Which of these 16 crystals of space group I-42m has an effective hole mass of 0.953 mₑ, within 0.070 mₑ? We find out by running r2SCAN in VASP 6.6.1 on one candidate at a time.

Earlier calculations tell us the band gap of all the candidates. Let us write them down.

```
candidate   band gap (eV)
CdCu2SnS4            0.31
MgCu2GeSe4           0.45
Zn4Te3Se             1.70
Li2AgPSe4            1.65
KTl2AsO4             0.93
BaHfAl2O6            3.89
ZrHf2SnO8            4.40
GaCd2CuS4            0.98
ZrHf2SnSe8           0.76
CaZn3O4              1.92
GaAg2BiS4            0.83
LaLuIn2O6            2.85
Be3CoO4              1.72
Hf2TiSnO8            2.73
MgGa2Se4             1.67
Zn2AlAgSe4           1.66
```

Here the band gap helps us. For crystals of space group I-42m, earlier results show that a larger band gap mostly means a larger effective hole mass, so we pick candidates accordingly. First up is Be3CoO4. It comes out at 6.441 mₑ. That lands too high. We choose CdCu2SnS4, which has a smaller band gap of 0.31 eV, and get 0.214 mₑ. The linear estimate from our last two results points to a band gap of about 0.48 eV. We take MgCu2GeSe4, nearest at 0.45 eV, and get 0.254 mₑ. The result is below the target, so we go for a larger band gap. With GaCd2CuS4, at 0.98 eV, we get 0.675 mₑ. A straight line through the last two results puts the target at a band gap of about 1.33 eV. Of the crystals left, Li2AgPSe4 comes nearest, at 1.65 eV, and gives 0.958 mₑ. That is the one we want, so we stop the search after five runs.